At which pressure does the volume per atom of Cd2SnTeSe2 (P3m1) come to 26.465 Å³, within 0.200 Å³? This is determined from PET-OMat-S calculations carried out in UPET. Calculations can be carried out only at 0, 1.5, 3 and 6 GPa.

The first run, at 0 GPa, gives 26.739 Å³.
The current value is too high. It is known that pressure lowers the volume per atom. The search therefore moves to 3 GPa, which yields 25.316 Å³.
The target is enclosed by the runs at 0 GPa and 3 GPa. A run at 1.5 GPa, which lies between them, gives 25.965 Å³.
Between 0 GPa and 1.5 GPa, two neighbouring settings, the result passes through the target value of 26.465 Å³, yet neither setting gives a result within the tolerance. 0 GPa is the closer of the two, with 26.739 Å³. By linear interpolation, the target would be reached at about 0.5 GPa.

The runs described above are listed below in the order in which they were performed.

| pressure (GPa) | volume per atom (Å³) |
|---|---|
| 0 | 26.739 |
| 3 | 25.316 |
| 1.5 | 25.965 |